### Which of the crystals of three elements has the wanted maximum zone-centre phonon frequency without LO shift

Search among 11 crystals of three elements for a maximum zone-centre phonon frequency without LO shift of 290.49 cm⁻¹, tolerance 20.00 cm⁻¹. Each candidate run separately with PBEsol in VASP. The table lists the mean nearest-neighbour distance for each candidate. These values come from earlier calculations.

```json
[
  {"candidate": "MgNiP (half-Heusler)", "mean nearest-neighbour distance (Å)": 2.40},
  {"candidate": "Li3PO4 (Pmn2_1)", "mean nearest-neighbour distance (Å)": 1.69},
  {"candidate": "SrFe2As2 (I4/mmm)", "mean nearest-neighbour distance (Å)": 2.48},
  {"candidate": "Mg2ZnS3 (P-3m1)", "mean nearest-neighbour distance (Å)": 2.55},
  {"candidate": "MnAlCo2 (Heusler)", "mean nearest-neighbour distance (Å)": 2.44},
  {"candidate": "B3SbP2 (Imm2)", "mean nearest-neighbour distance (Å)": 1.99},
  {"candidate": "MgSc2Al (Heusler)", "mean nearest-neighbour distance (Å)": 2.98},
  {"candidate": "Al4PN3 (Amm2)", "mean nearest-neighbour distance (Å)": 1.96},
  {"candidate": "Li2ZrF6 (P-31m)", "mean nearest-neighbour distance (Å)": 2.01},
  {"candidate": "Sr2CaO3 (P-3m1)", "mean nearest-neighbour distance (Å)": 2.49},
  {"candidate": "AlInC (half-Heusler)", "mean nearest-neighbour distance (Å)": 2.50}
]
```

We pick using a trend seen before in crystals of three elements. Those with a larger mean nearest-neighbour distance mostly have a lower maximum zone-centre phonon frequency without LO shift. The trend is not assumed beyond crystals of three elements. Li3PO4 first. Result: 1024.90 cm⁻¹. Over target, so larger mean nearest-neighbour distance next. Candidate MgSc2Al, mean nearest-neighbour distance 2.98 Å. Result: 284.41 cm⁻¹. So this crystal meets the target of 290.49 cm⁻¹. Search finished after two runs.